The question is which share of Ti replaced by Sc gives TiN (rock salt) a density of 5.50 g/cm³, within a tolerance of 0.06 g/cm³. Each step is a calculation with PET-OMAD-S, carried out in UPET 0.3.1. Because runs can only be performed at 0, 33.3, 66.7 and 100 %, the question comes down to choosing among these settings.

The first run, at 33.3 %, gives 5.16 g/cm³.

Since the value is too low and the direction is not yet known, a second run is made at 100 %. It yields 4.40 g/cm³.

A straight line through the last two runs reaches the target at about 3 %. The nearest available setting is 0 %, which gives 5.54 g/cm³.

This is within the tolerance of the target value, so no further runs are needed.